Which of 14 crystals of the CsCl type had a maximum zone-centre phonon frequency without LO shift of 141 cm⁻¹, within 6 cm⁻¹? We calculated one candidate after another with optB88-vdW in CP2K 2026.2.

Below is the mean atomic mass of each candidate, which was known before the search.

| candidate | mean atomic mass (u) |
|---|---|
| YRh | 96 |
| ZnNi | 62 |
| LaAg | 123 |
| ScAu | 121 |
| YHg | 145 |
| NbMo | 94 |
| TaRu | 141 |
| GaRh | 86 |
| YCd | 101 |
| CdAg | 110 |
| GaRu | 85 |
| ScAl | 36 |
| NbRu | 97 |
| AlRh | 65 |

For crystals of the CsCl type, a higher mean atomic mass had mostly come with a lower maximum zone-centre phonon frequency without LO shift in earlier results, so the search followed that trend.

The maximum zone-centre phonon frequency without LO shift of GaRh, the first candidate, was 171 cm⁻¹. The result was above the target, so YCd came next, at a higher mean atomic mass of 101 u. It gave 118 cm⁻¹. From a straight line through the two latest results, the target lay near a mean atomic mass of 94 u. We took NbMo, at 94 u, and obtained 245 cm⁻¹. The linear estimate pointed to a mean atomic mass of about 100 u. Among the remaining candidates, NbRu was nearest with 97 u, and it gave 111 cm⁻¹. The result was below the target, so YRh came next, at a lower mean atomic mass of 96 u. It gave 139 cm⁻¹. This was the crystal the search had been looking for, found after five runs.